### Search over biaxial strain in the (001) plane for a given in-plane stress of ZrCo2Si2 (I4/mmm)

This section determines, by PBE calculations in SIESTA, the biaxial strain in the (001) plane that brings the in-plane stress of ZrCo2Si2 (I4/mmm) to −6.8 GPa with a tolerance of 0.6 GPa. The available runs are restricted to -2, -1, +1 and +2 %.

The search begins at +2 %, where the value is 5.7 GPa.

The value so far is too high. Since more stretching needs more tensile stress, the next setting lies on the side this indicates, and +1 % gives 3.2 GPa.

On a linear estimate from the two most recent runs, the target lies near −3.0 %. A run at −2 %, the nearest available setting, gives −7.2 GPa.

This falls within tolerance, so the search is complete after three runs.